For CuPN2 (I-42d), the biaxial strain in the (110) plane is varied until the volume per atom comes within 0.01 Å³ of 9.49 Å³, with each setting calculated in UPET at the PET-OMat-S+D3(BJ) level. Only the settings -2.4, -1.6, -0.8 and 0 % are available for runs.

The first run is made at -0.8 % and gives 9.40 Å³. The next setting is 0 %, since the value so far is too low and stretching a crystal usually gives it more volume. The run with 0 % returns 9.49 Å³. This result is accepted as within the tolerance, and the search is concluded.